### Effect of strain along [111] under uniaxial stress on the volume per atom of Y2Ge2O7 (Fd-3m), with a target value in view

Question: what strain along [111] under uniaxial stress gives Y2Ge2O7 (Fd-3m) a volume per atom of 11.022 Å³, within 0.010 Å³? The runs below use PET-MAD-S 1.6 as implemented in UPET. Runs are available at -1.2, 0, +1.2 and +2.4 % and at no other settings.

Run one, at 0 %: 11.082 Å³.

So far the result is too high. Because stretching a crystal usually gives it more volume, the next run used -1.2 %. It gives 11.017 Å³.

It matches the target of 11.022 Å³ within the tolerance. Search complete.